For Zr3HfSe8 (C2/m), the strain along [100] under uniaxial stress is sought at which the volume per atom equals 24.83 Å³ within 0.03 Å³. The search uses PBEsol as implemented in VASP. The set of permitted settings is limited to -1.2, 0, +1.2 and +2.4 %, and any run must use one of these.

Run one is made at +2.4 % and gives 25.24 Å³.

The value so far is too high. Since stretching a crystal usually gives it more volume, the next setting lies on the side this indicates, and 0 % gives 24.82 Å³.

This falls within tolerance, so the search is complete after two runs.

Interpolation between the results puts the setting for exactly 24.83 Å³ at approximately +0.06 %.